We look for a crystal among 14 crystals that contain aluminium with a bulk modulus of 263 GPa, to within 7 GPa. Each candidate is calculated separately, using r2SCAN in VASP. For each candidate, the formation energy is already available from earlier calculations. The values are as follows.

```
candidate    structure  formation energy (eV/atom)
Sc4AlN5           I4/m                     −1.9833
Al4Sb3P           Pmm2                     −0.3343
AlCd2AgS4        I-42m                     −0.8604
GaAlSb2           P3m1                     −0.2303
GaAlP2            P3m1                     −0.6243
AlGa2As2P         Imm2                     −0.5353
YAl2       cubic Laves                     −0.5949
AlCdSbSe           R3m                     −0.5391
AlIn4As5         I-4m2                     −0.4290
AlSb       zinc blende                     −0.2571
Al6SbAs5          P3m1                     −0.5439
ScAlGaN3          P3m1                     −1.2383
Al2O3             R-3c                     −3.3746
Al2PN           Pmc2_1                     −1.0072
```

Earlier results for crystals that contain aluminium show that those with a higher formation energy mostly have a lower bulk modulus. This guides which candidate to try next.

1. Our first calculation, for AlGa2As2P, gives a bulk modulus of 79 GPa.
2. Too low, so we choose a lower formation energy. The next candidate is Al2O3 (−3.3746 eV/atom), which gives 260 GPa.

This crystal therefore meets the target of 263 GPa, and the search is complete after two runs.